For TiSiC2 (Cm), we ask which pressure gives a density of 3.665 g/cm³, with a tolerance of 0.007 g/cm³, and answer it with PET-OMAD-S runs in UPET 0.3.1. Runs can be performed at 0, 2, 4 and 6 GPa, but not at any intermediate setting.

At 0 GPa, the first result is 3.570 g/cm³. Because pressure raises the density, a value that is too low points toward 4 GPa. That run gives 3.646 g/cm³. We moved in the right direction but fell short, and try 6 GPa next. It gives 3.683 g/cm³. We close the search with 6 GPa as the best setting, at 3.683 g/cm³, though it is outside the tolerance. The target of 3.665 g/cm³ lies between the results for the neighbours 4 GPa and 6 GPa, and a straight line between them meets it at about 5.0 GPa.